**Mean nearest-neighbour distance of TaN (WC type) as a function of thickness of a film with (11-20) faces**

Calculations with PET-OMAD-S in UPET are used to find the thickness of a film with (11-20) faces at which TaN (WC type) attains a mean nearest-neighbour distance of 2.081 Å, to within 0.003 Å. Runs can be carried out at 4.4, 5.9, 7.3 and 8.8 Å, and at no other setting.

Starting at 8.8 Å, the calculation returns 2.133 Å. The value from the first run, made at the end of the available range, is too high. The search accordingly moves to the settings that remain on one side, beginning with 7.3 Å, which gives 2.124 Å. Because the previous step fell short, the setting is advanced to 4.4 Å. The result is 2.081 Å. This is within the tolerance, and the search ends after three runs.

The following table gives all runs in the order in which they were carried out.

| thickness (Å) | mean nearest-neighbour distance (Å) |
|---|---|
| 8.8 | 2.133 |
| 7.3 | 2.124 |
| 4.4 | 2.081 |